# A crystal with a chosen effective electron mass from among crystals that contain zirconium

Among 10 crystals that contain zirconium, we look for an effective electron mass of 0.47 mₑ, allowing 0.05 mₑ. Candidates are calculated one after another with LDA in VASP. We used structures previously relaxed at the PBEsol level. For each candidate, the band gap is already known from earlier calculations:

```
candidate  structure  band gap (eV)
ZrTiO4          Pnc2          3.077
Sr2ZrHfO6       I4/m          3.816
CaZrAl2O6        R32          3.723
ZrTiO4        Pmn2_1          3.250
ZrSiC2           R3m          0.922
Zr2SnO6           C2          3.662
ZrHfSi2O8       Amm2          2.789
Mg2ZrGeO6       Pmm2          2.344
La2Zr2O7       Fd-3m          3.850
ZrSi4GeN8         Pm          2.548
```

Earlier results for crystals that contain zirconium show that those with a larger band gap mostly have a larger effective electron mass, which guides our choice among them.

The first candidate is Zr2SnO6, with an effective electron mass of 0.87 mₑ.

To bring the value down, the search moves to a smaller band gap and takes ZrTiO4 (Pnc2) (3.077 eV), which gives 2.55 mₑ.

The result for ZrTiO4 (Pnc2) breaks the rule of thumb, a reminder that the band gap is not the only factor. The search continues. To bring the value down, the search moves to a smaller band gap and takes ZrSiC2 (0.922 eV), which gives 0.48 mₑ.

This crystal is the one we were looking for, and the search ends here after three runs.